# Ti2SiGe (Pmmm): setting the lattice parameter a by share of Ti replaced by Hf

For Ti2SiGe (Pmmm), runs with PET-OMat-S in UPET search for the share of Ti replaced by Hf that brings the lattice parameter a to 3.860 Å, within 0.009 Å. At settings other than 0, 25, 50, 75 and 100 %, no runs can be done.

First run: 25 %, giving 3.708 Å.

With the value below target and no direction yet known, a run at 0 % follows and yields 3.653 Å.

Following a straight line through the last two runs leads to about 94 %. At 100 %, nearest to that, the result is 3.880 Å.

The target lies between the results at 25 % and 100 %, so 75 % is next. It gives 3.836 Å.

Closest to the target of 3.860 Å is 100 %, at 3.880 Å, but it still lies outside the tolerance, as does the other neighbouring setting. The two settings, 75 % and 100 %, bracket the target. A straight line between their results meets it at about 89 %.